# Selecting among crystals that contain magnesium by electronic permittivity

The search asks which of 10 crystals that contain magnesium has an electronic permittivity of 2.93, within 0.20. The electronic permittivity is calculated with PBEsol in VASP, one candidate at a time. The following table lists the candidates together with their minimum direct gap, which earlier calculations had already provided.

```
candidate,structure,minimum direct gap (eV)
MgTe,NiAs type,1.950
Mg4Te2SeS,P-42m,1.769
BaMgC2O6,R-3m,4.111
MgS,rock salt,3.710
CsMg4P3,P4/mmm,1.325
Mg2HfTiO6,I4mm,2.815
MgSnO3,R32,2.354
CaMgC2O6,R-3,5.433
LuMgAlO4,I4mm,1.905
MgGeO3,Cmcm,2.787
```

Earlier results for crystals that contain magnesium show that those with a larger minimum direct gap mostly have a lower electronic permittivity, and this guided the choice of candidates. A first calculation, for LuMgAlO4, returns 4.73. To bring the value down, the search turns to Mg2HfTiO6, which has a larger minimum direct gap of 2.815 eV. Its result is 3.97. From a straight line through the previous two points, the target should correspond to a minimum direct gap of about 4.060 eV. The candidate nearest to this is BaMgC2O6, with 4.111 eV, which gives 2.86. With this the search ended, since this crystal meets the target of 2.93, after three runs in total.